Using PET-MAD-S 1.6+D3(BJ) in UPET, we look through 12 crystals of three elements one by one for a shear modulus of 213.49 GPa, within 3.00 GPa.

Earlier calculations give the following volumes per atom for the candidates.

| candidate | structure | volume per atom (Å³) |
|---|---|---|
| KLuS2 | R-3m | 24.042 |
| In4TeS3 | Pm | 25.829 |
| MgZn6Se7 | R3m | 22.805 |
| Zn4Te3Se | R3m | 26.543 |
| VAgO3 | Fd-3m | 11.835 |
| RbLaF4 | R-3m | 18.717 |
| Zr2Br5Cl3 | P1 | 30.593 |
| Hg4Se3S | Cc | 26.707 |
| Si3Ge3N8 | R-3m | 8.899 |
| TaRuP | half-Heusler | 16.457 |
| ZnSnSe2 | R3m | 27.298 |
| Zn5Te3Se2 | R3m | 25.673 |

The choice is guided by earlier results for crystals of three elements, in which candidates with a larger volume per atom mostly have a lower shear modulus.

A first calculation, for Zr2Br5Cl3, yields a shear modulus of 7.44 GPa. The result is too low. Choosing a smaller volume per atom, we take Si3Ge3N8, whose volume per atom is 8.899 Å³, and get 212.80 GPa. This crystal is the one sought, which ends the search after two runs.